### Tuning the minimum direct gap of K2TaNbO6 (R3m) through the biaxial strain in the (0001) plane

The aim is to find the biaxial strain in the (0001) plane at which the minimum direct gap of K2TaNbO6 (R3m) equals 2.251 eV to within 0.020 eV. I use PW91 calculations carried out with SIESTA 5.4.2. I could only run calculations at 0, +1.5, +3 and +4.5 %, so the answer is restricted to these settings.

I begin at 0 %, where I find 2.108 eV. My first result, obtained at one limit of the settings, was below the target. With only one direction left to explore, I ran +3 % next and obtained 2.374 eV. The last two runs, joined by a straight line, put the target at roughly +1.6 %. At +1.5 %, the nearest available setting, I find 2.251 eV. This is close enough to 2.251 eV to meet the tolerance, and I stopped there.